I search 9 sheets that contain selenium for an electron affinity of 4.16 eV, allowing 0.05 eV. One candidate at a time, I compute the electron affinity with r2SCAN+D3(BJ) in the unnamed code.

I start from the band gaps found in earlier calculations, listed here for each candidate.

```
candidate           form  band gap (eV)
TiSn3SeS7   single layer            0.8
BiSe2       single layer            1.5
AsSe2       single layer            2.0
ScSiSe3         2 layers            1.6
WMoSe2S2        5 layers            1.0
ZrSeS           2 layers            0.9
Hf2TiSe4S2      2 layers            0.4
Sb4Se3S3    single layer            0.7
In2SeS          2 layers            1.6
```

I choose using a trend from earlier results for sheets that contain selenium: where the band gap is larger, the electron affinity is mostly smaller.

1. I start with Sb4Se3S3, whose electron affinity comes out as 4.91 eV.
2. The value is too high, so the next candidate is WMoSe2S2, with a larger band gap of 1.0 eV. It yields 4.17 eV.

This crystal is the answer, and I need no further candidates.